**A target formation energy among crystals of space group Cmcm**

Among 12 crystals of space group Cmcm, which one has a formation energy of −1.8815 eV/atom? The tolerance is 0.0600 eV/atom. Candidates are calculated one after another with PBEsol in GPAW. The candidates and their mean nearest-neighbour distances, known from earlier calculations, are shown in the table below.

| candidate | mean nearest-neighbour distance (Å) |
|---|---|
| HfTa2C3 | 2.23 |
| SnS | 2.59 |
| MgTeO4 | 1.86 |
| BaSi | 2.92 |
| Na2LiTe3 | 3.04 |
| SrScCuS3 | 2.44 |
| MgCdHF3 | 1.90 |
| VSe | 2.56 |
| MgBi2 | 3.13 |
| NbCuO3 | 2.02 |
| MgHgHF3 | 1.84 |
| MgZnHF3 | 1.86 |

Earlier results indicate a rule for crystals of space group Cmcm. Those with a larger mean nearest-neighbour distance mostly show a higher formation energy. The search relies on this rule.

Candidate one is MgCdHF3. Its calculated formation energy is −2.0845 eV/atom. The target is higher than this result. A candidate with a larger mean nearest-neighbour distance is therefore chosen. NbCuO3, at 2.02 Å, gives −1.8934 eV/atom. The tolerance is met by this crystal. The search took two runs in total.